Let us find, among 9 crystals of two elements, one whose maximum zone-centre phonon frequency without LO shift is 163.3 cm⁻¹ within 7.0 cm⁻¹. We calculate the candidates one by one with RPBE in GPAW 26.7.0. The candidates and their known mean atomic mass are as follows.

```
candidate,structure,mean atomic mass (u)
NiSi2,fluorite,38.29
YAs,rock salt,81.91
AgMo,CsCl type,101.91
SiGe,zinc blende,50.36
GaNi,CsCl type,64.21
HfPt,CsCl type,186.79
PbF2,fluorite,81.73
Al3Co,P4/mmm,34.97
YBi,rock salt,148.94
```

For crystals of two elements, earlier results show the mean atomic mass and the maximum zone-centre phonon frequency without LO shift mostly moving in opposite directions, so a higher mean atomic mass suggests a lower maximum zone-centre phonon frequency without LO shift. That guides our choice.

Our first calculation is for HfPt, and it gives a maximum zone-centre phonon frequency without LO shift of 96.7 cm⁻¹. This is too low, so a crystal with a lower mean atomic mass is chosen next: YBi, with a mean atomic mass of 148.94 u. It gives 131.8 cm⁻¹. A linear estimate from the last two results suggests a mean atomic mass of roughly 114.97 u. We take AgMo, whose mean atomic mass of 101.91 u is nearest, and get 165.4 cm⁻¹. That matches the target of 163.3 cm⁻¹, so the search ends with this crystal.